### Screening crystals that contain copper for a target transverse speed of sound

To find a transverse speed of sound of 3.418 km/s within 0.080 km/s among 12 crystals that contain copper, candidates are calculated one at a time with PET-OMat-S in UPET. The table gives the known mean atomic mass of each candidate.

| candidate | structure | mean atomic mass (u) |
|---|---|---|
| KCuH3 | cubic perovskite | 21 |
| Al2CoCu | P2_1 | 44 |
| ZnCuP | half-Heusler | 53 |
| CdCuS2 | P-4m2 | 60 |
| CuRh | Cm | 83 |
| BaGa3Cu | I4mm | 82 |
| CuAg2Sn | Pmm2 | 99 |
| Co4NiCu5Pt2 | Pmm2 | 84 |
| Mg2Cu2SnSb | P-4m2 | 69 |
| Co4Ni5Cu3 | Pmm2 | 60 |
| VNiCu | Imm2 | 58 |
| Cu6Br3N | Fm-3m | 63 |

Earlier results for crystals that contain copper show that those with a higher mean atomic mass mostly have a lower transverse speed of sound, which guides the choice.

First, BaGa3Cu is calculated, giving 2.107 km/s. Since the result is too low, we turn to a lower mean atomic mass and take Al2CoCu (44 u). It gives 3.418 km/s. It is thus the crystal sought, identified after two runs.